For Sn3As4 (P-43m) I wanted the pressure at which the lattice parameter a reaches 5.63 Å, within 0.01 Å. I searched for it with MS2 calculations in VASP 6.6.1. The available settings are 0, 1, 2 and 3 GPa. No runs are possible between or beyond these values.

I started at 0 GPa, which gave 5.76 Å. The current value is too high. Pressure usually shortens the lattice parameters, so I chose 2 GPa as the next setting. It gave 5.67 Å. A straight line through the last two runs reaches the target at about 2.9 GPa. The nearest setting available is 3 GPa, and it gave 5.63 Å. Since this lies within the tolerance, no further runs were needed. The search took three runs in total.